We are given 15 crystals that contain tellurium. We look for one whose effective hole mass equals 1.6 mₑ to within 0.1 mₑ. Each candidate is calculated separately with r2SCAN+rVV10 in VASP. All crystal structures had been optimized with rev-vdW-DF2 before the calculations.

The table lists the minimum direct gap of each candidate. These values come from earlier calculations.

| candidate | structure | minimum direct gap (eV) |
|---|---|---|
| ScGeBiTe4 | R3m | 0.8 |
| W4Te5Se3 | P3m1 | 0.9 |
| FeTe2C2N2 | C2/m | 1.3 |
| Y2Ge2Te5 | P-3m1 | 1.0 |
| Ge2BiAsTe5 | P3m1 | 0.4 |
| SnBiSbTe4 | P2_1/m | 0.4 |
| Ge2Bi3SbTe8 | Pm | 0.6 |
| GeSb2Te2S2 | R3m | 0.6 |
| MoTeSe | P-6m2 | 0.6 |
| W2Mo2TeSe7 | P3m1 | 0.9 |
| Sn2BiSb3Te8 | Pm | 0.3 |
| CdPbTe2 | P-3m1 | 0.4 |
| Sn4TeSe2S | Pm | 0.9 |
| ScGe2SbTe5 | P3m1 | 0.4 |
| Ge2Sb2Te4S | R3m | 0.5 |

Among crystals that contain tellurium, a larger minimum direct gap mostly goes with a larger effective hole mass. This is known from earlier results. It helps us choose the next candidate. The first candidate is SnBiSbTe4. Its effective hole mass comes out as 0.1 mₑ. The result falls short of the target. The next candidate should have a larger minimum direct gap. We take Y2Ge2Te5, whose minimum direct gap is 1.0 eV, and obtain 1.6 mₑ. This is within the tolerance. So this crystal is the one we were looking for.